The task is to find, among 13 crystals of space group F-43m, a crystal with a maximum atomic spin moment of 3.72 μB within 0.10 μB. We calculate one candidate after another with PBE, using SIESTA.

The table below lists the density of states near the Fermi level for each candidate, taken from earlier calculations.

```
candidate,DOS within 0.2 eV of the Fermi level (states/eV per atom)
SrZrTiFeO6,0.416
Mn2NiSi,0.839
BaSrFeBiSe6,0.868
MnCoNiSi,0.895
FeCoNi2,1.151
MnCoNiPb,0.761
MnCoNi2,1.368
TiNbCo4,1.442
TaMnAlRu,0.836
CrCoIrPb,0.715
SrCaNbFeO6,0.121
MnCoNiGe,0.899
MnCoNiSn,0.809
```

To choose the next candidate, I rely on earlier results for crystals of space group F-43m: those with a higher density of states near the Fermi level mostly have a smaller maximum atomic spin moment. For the first candidate, MnCoNiSn, we obtain 3.49 μB. This is below the target, so we pick a crystal with a lower density of states near the Fermi level next: CrCoIrPb, with a density of states near the Fermi level of 0.715 states/eV per atom. It gives 2.73 μB. The result for CrCoIrPb moves away from the target, against the rule of thumb, so the density of states near the Fermi level is not all that counts. We continue the search. With the result below the target, we turn to a lower density of states near the Fermi level. The candidate SrZrTiFeO6 has a density of states near the Fermi level of 0.416 states/eV per atom and gives 3.68 μB. The search stops here, after three runs, because this crystal meets the target closely enough.